**Search over share of Hg replaced by Cd for a target mean nearest-neighbour distance of HgTe (wurtzite)**

The target is a mean nearest-neighbour distance of 2.8480 Å for HgTe (wurtzite), with a tolerance of 0.0004 Å. The setting varied is share of Hg replaced by Cd, and each point is calculated with r2SCAN in VASP 6.6.1. No settings other than 0, 16.7, 66.7, 83.3 and 100 % can be run.

At 83.3 %, the first calculation yields 2.8397 Å. With the value too low and only one point so far, the next calculation is placed at 66.7 %, which yields 2.8401 Å.

The change was in the right direction but too small, so the next run is at 16.7 %. It gives 2.8457 Å. The direction is right, so the search continues further, to 0 %, and obtains 2.8480 Å. With the result this close to 2.8480 Å, within the tolerance, no further runs are needed. The search took four runs.